Which of the crystals of space group P1 has the wanted band gap

Which of 10 crystals of space group P1 has a band gap of 7.00 eV, to within 0.10 eV? I answer it with mBJ in VASP, one candidate after another. For the structures, I rely on relaxations done with PBE before the present calculations.

The mean atomic mass is known for all candidates, as listed below.

| candidate | mean atomic mass (u) |
|---|---|
| Mg4Hf2SiSnN8 | 44.6 |
| SiGe3N4O2 | 33.4 |
| Si2GeSnO8 | 31.3 |
| SiGe3Sn4N8 | 52.1 |
| Mg4Zr2SiSnN8 | 33.7 |
| HfSiGe2N4O2 | 44.0 |
| Cs4GaB3Se12 | 79.1 |
| LuYNb2O8 | 48.1 |
| AlInP6O18 | 23.7 |
| SiGeSn2O8 | 38.8 |

I let earlier results for crystals of space group P1 guide the choice. In those, the band gap is mostly smaller where the mean atomic mass is higher.

Si2GeSnO8 goes first, at 5.25 eV.

Too low, so I move to a lower mean atomic mass. AlInP6O18 has 23.7 u and comes out at 7.07 eV.

This meets the target 7.00 eV within the tolerance, and the search ends with this crystal.